**A beginner's guide to choosing among crystals of four elements by formation energy**

We want to find, among 11 crystals of four elements, a crystal with a formation energy of −1.930 eV/atom, allowing 0.060 eV/atom either way. The formation energy is calculated for one candidate after another with PBE+D3(BJ) in GPAW. The following table collects the volume per atom of each candidate from earlier calculations.

\begin{tabular}{lrr}
\hline
candidate & structure & volume per atom (Å³) \\
\hline
MgGa4CdO8 & F-43m & 11.277 \\
Na4SrS2F2 & P4/mmm & 25.217 \\
NbMo2Se3S3 & P3m1 & 18.633 \\
W3MoTe4Se4 & Cm & 21.949 \\
Hf3Sn2Te4Se6 & P3m1 & 26.953 \\
GaIn2SeS3 & P3m1 & 24.640 \\
Mo4Te2SeS5 & P3m1 & 19.021 \\
AlGa9In2Se12 & P31m & 25.517 \\
ZrPtTe2Se2 & P2/m & 24.486 \\
HfV4Se5S5 & P3m1 & 18.563 \\
In4Te2SeS & Pm & 30.960 \\
\hline
\end{tabular}

Among crystals of four elements, earlier results show that the formation energy is mostly higher when the volume per atom is larger. This guides our choice of candidate. We start with AlGa9In2Se12. The calculation gives −0.553 eV/atom. The result is above the target. Following the rule of thumb, we move to a smaller volume per atom and choose MgGa4CdO8 (11.277 Å³), which gives −1.941 eV/atom. We are now close enough to the target of −1.930 eV/atom, and this crystal is the one we wanted.